We look for the biaxial strain in the (001) plane that brings the volume per atom of MnFeNi3Pd3 (Amm2) to 13.24 Å³, with a tolerance of 0.02 Å³. Each run uses PET-OMat-S in UPET. Only the settings -1.5, 0, +1.5 and +3 % are available for runs.

The search begins at -1.5 %, which gives 12.93 Å³. So far the result is too low. We know that stretching a crystal usually gives it more volume. This tells us which side to search, and the next run uses 0 %, which gives 13.10 Å³. The last two runs, joined by a straight line, suggest about +1.2 %. The closest available choice is +1.5 %, and it yields 13.24 Å³. The run at +1.5 % gives 13.24 Å³, close enough to 13.24 Å³. You stop here after three runs.